### Search over share of Si replaced by Hf for the mean nearest-neighbour distance of Si2GeN4 (P2_1/m)

Calculations with PET-MAD-S 1.6+D3(BJ) in UPET determine the share of Si replaced by Hf at which the mean nearest-neighbour distance of Si2GeN4 (P2_1/m) comes to 1.81 Å, within 0.01 Å. Runs are available only at 0, 25, 50, 75 and 100 %.

At 0 %, the first result is 1.74 Å.

The starting setting lay at the limit of the range, and its value was below the target. All remaining candidates lay on one side of it. 50 % was tried next and gave 1.81 Å. The target of 1.81 Å is met within the tolerance, and the search is complete.